## A search over the biaxial strain in the (001) plane for a desired minimum direct gap in SnPb4Se5 (I4/mmm)

The aim is to determine the biaxial strain in the (001) plane at which the minimum direct gap of SnPb4Se5 (I4/mmm) reaches 0.493 eV to within 0.008 eV. The question is addressed through calculations with RPBE in SIESTA. Runs were possible at -2, -1, 0, +1 and +2 % only, and the discussion below is confined to these settings.

Beginning at −2 %, the first run returns 0.293 eV. The value obtained at the extreme setting used first is too low. This leaves only the settings on one side to be examined, beginning with −1 %, for which the calculation gives 0.363 eV.

A straight line through the last two results reaches the target at about +0.9 %. The nearest available setting is +1 %, which gives 0.477 eV. Proceeding in the same direction, as the last step was insufficient, the next run at +2 % yields 0.517 eV. It follows that none of the available settings satisfies the criterion. The target of 0.493 eV lies between the values obtained at +1 % and +2 %, two neighbouring settings, but each deviates by more than the tolerance. The smaller deviation belongs to +1 %, at 0.477 eV. By linear interpolation, the target would be reached at approximately +1.4 %.